Which pressure gives RhSn (P2_13) a density of 10.812 g/cm³, within 0.010 g/cm³? This is determined with r2SCAN in VASP. The settings open to calculation are 0, 1.5, 3 and 4.5 GPa, and no others.

A first run at 0 GPa yields 10.714 g/cm³.

The current value is too low. It is known that pressure raises the density. The next setting is therefore 1.5 GPa, giving 10.811 g/cm³.

That is close enough to the target, so the search stops here.